At which biaxial strain in the (0001) plane does SiGe (R3m) have a density of 3.88 g/cm³? A deviation of up to 0.01 g/cm³ is accepted. The search uses Tersoff calculations run in LAMMPS. Runs are possible only at the following settings: 0, +0.8, +1.6 and +2.4 %.

The first run is made at +2.4 %. It gives 3.79 g/cm³.

The last result was too low. It follows from physics that stretching a crystal usually lowers its density. The search accordingly proceeds to +1.6 %. The run gives 3.83 g/cm³.

Drawing a straight line through the last two runs puts the target at about +0.60 %. The run is made at +0.8 %, as close as possible. It gives 3.88 g/cm³.

This matches the target of 3.88 g/cm³ closely enough. The search ends.